Runs with PBE in VASP 6.6.1 search for the biaxial strain in the (001) plane that brings the density of BaZrO3 (cubic perovskite) to 6.156 g/cm³, within 0.030 g/cm³. At -3, -1.5, 0, +1.5 and +3 % a run is possible, and at no other setting.

Run one: 0 %, giving 6.042 g/cm³. So far the result is too low, and stretching a crystal usually lowers its density. That points to -1.5 %, which gives 6.174 g/cm³. That is within the tolerance of the target, so the search ends. Interpolation between the runs puts exactly 6.156 g/cm³ at roughly -1.30 %.